I looked for the thickness of a film with (11-20) faces at which the ionisation energy of CdTe (wurtzite) comes to 5.349 eV, within 0.007 eV, using PBE in VASP 6.6.1. Runs are possible only at 7, 9.3, 11.7 and 14 Å.

Starting at 11.7 Å gives 5.374 eV. Since the result is too high and a single run shows no direction, I ran 9.3 Å next. It gives 5.435 eV. Since that step went the wrong way, the next setting is 14 Å, on the other side, giving 5.352 eV. This meets the target of 5.349 eV within the tolerance, and the search stops after three runs.